The task is to find, among 12 crystals that contain niobium, one with a formation energy of -3.0999 eV/atom, give or take 0.1000 eV/atom. Candidates are calculated one by one with PBEsol in CP2K. The table that follows sets out the volume per atom for each candidate, taken from earlier calculations.

| candidate | volume per atom (Å³) |
|---|---|
| Ta2NbPN2 (Pm) | 13.1 |
| KLiNb2O6 (C2) | 14.0 |
| NbO2 (I4_1/amd) | 11.8 |
| ScNbPb4 (I422) | 25.7 |
| Nb2O5 (I4/mmm) | 19.0 |
| NbAlCu2 (P4/mmm) | 13.8 |
| K2NbBiO6 (Fm-3m) | 13.9 |
| HfNb3Si4 (Pmmn) | 16.0 |
| ScNbO4 (P-4m2) | 10.5 |
| KSrNbBiO6 (F-43m) | 14.8 |
| YNbPt2 (Amm2) | 18.9 |
| Hf2TaNbSi4 (Pmmm) | 16.3 |

Earlier results for crystals that contain niobium show that those with a larger volume per atom mostly have a higher formation energy as well, which helps to guide the choice. Beginning with Ta2NbPN2, we obtain a formation energy of -1.0113 eV/atom. Since the value is above the target, a crystal with a smaller volume per atom comes next. ScNbO4, whose volume per atom is 10.5 Å³, yields -3.0507 eV/atom. That settles it: this is the crystal that meets the target of -3.0999 eV/atom.